Let's find which of 9 crystals that contain sulfur reaches a density of 5.7 g/cm³, within 0.1 g/cm³. The density of each candidate comes from LAK in VASP, one at a time.

The mean atomic mass of every candidate is known in advance, so here it is.

| candidate | structure | mean atomic mass (u) |
|---|---|---|
| Mg3Cd3SeS5 | P31m | 54.12 |
| Au2S | Pn-3m | 142.00 |
| Cs2Al2SO3 | R-3m | 49.98 |
| BeSO4 | I-4 | 17.51 |
| ZnPb3Se2S2 | P3m1 | 113.63 |
| MgHgS2 | R3m | 72.25 |
| Y2AsPS8 | I-4m2 | 45.02 |
| YCuS2 | P-4m2 | 54.14 |
| ZnS | wurtzite | 48.72 |

So for crystals that contain sulfur, the earlier results suggest a rule: when the mean atomic mass is higher, the density is mostly higher too. We use that to pick candidates.

For the first run we take MgHgS2 and get 4.8 g/cm³.

The value is below the target, so we move to ZnPb3Se2S2, with its higher mean atomic mass of 113.63 u. It gives 5.7 g/cm³.

That is within the tolerance, so this crystal is the one we were looking for, found after two runs.